Net spin moment per atom of Fe3Si (Fm-3m) as a function of thickness of a film with (110) faces

The workflow varies the thickness of a film with (110) faces for Fe3Si (Fm-3m). It stops when the calculated net spin moment per atom is within 0.01 μB of 1.56 μB. All runs use PBE in SIESTA. Runs are possible only at the following settings: 4, 5.9, 7.9 and 9.9 Å.

The first run is at 5.9 Å. It gives 1.60 μB. The value is too high. One run is not enough to know which way to go. A second run at 7.9 Å provides this. It gives 1.56 μB. The result is close enough to the target. The search finishes after two runs.